At which strain along [0001] under uniaxial stress does the uniaxial stress of Mg2Ti3O8 (P6_3mc) reach -2.1 GPa, within 0.2 GPa? This is answered with PBEsol calculations in Quantum ESPRESSO 7.5. Calculations can be carried out only at the following settings: -1.5, -0.75, +0.75 and +1.5 %.

At -0.75 %, the first run gives -1.1 GPa. It is known that more stretching needs more tensile stress. With the current value too high, the search moves to -1.5 %, and the run returns -2.2 GPa. That result lies within the tolerance, so the search stops here after two runs. By interpolation, the setting for exactly -2.1 GPa is about -1.432 %.